This section follows a search through 11 crystals of three elements for a minimum direct gap of 1.141 eV, with a tolerance of 0.100 eV, where each candidate was calculated in turn with PBE in ABINIT. Before these calculations, all structures were relaxed with LDA.

For every candidate, the table below gives the mean atomic mass, which was known beforehand.

| candidate | mean atomic mass (u) |
|---|---|
| Cs2TeCl6 (Fm-3m) | 67.3 |
| Ga2AsP (P3m1) | 61.3 |
| TaSbO5 (Pm) | 54.7 |
| ZrHfO4 (Pc) | 55.6 |
| TiGeO4 (P2_1) | 30.7 |
| NaBrF (I4/mmm) | 40.6 |
| Al3BN4 (P-43m) | 18.5 |
| GaInN2 (P3m1) | 53.1 |
| MgZnO2 (R-3m) | 30.4 |
| Hf5GeN8 (Pm) | 76.9 |
| ScInSe3 (P6_3/mmc) | 79.3 |

The choice of candidates was guided by a trend seen earlier for crystals of three elements: where the mean atomic mass is higher, the minimum direct gap is mostly smaller.

1. For Al3BN4, the first candidate, the calculated minimum direct gap is 3.390 eV.
2. The value is too high, which points to a crystal with a higher mean atomic mass, and GaInN2, whose mean atomic mass is 53.1 u, yields 0.497 eV.
3. A straight line through the last two results puts the target at a mean atomic mass of about 45.4 u. Of the candidates left, NaBrF comes nearest, at 40.6 u, and it gives 1.082 eV.

This crystal meets the target within the tolerance and ends the search.